Runs with PBEsol in VASP are used to pin down the pressure at which the change in volume per atom of HfVO4 (P4/mmm) equals -1.1 %, to within 0.1 %. We can run at 3, 6, 9 and 12 GPa and at no other settings.

We begin at 9 GPa, which gives -3.1 %.
The result falls short of the target, but one run alone says nothing about the direction, so 12 GPa is tried next and gives -4.0 %.
By a linear estimate the target sits at about 2.3 GPa, so the next run is at the nearest available setting, 3 GPa. Result: -1.1 %.
Inside the tolerance, so no further runs are needed. Three runs in all.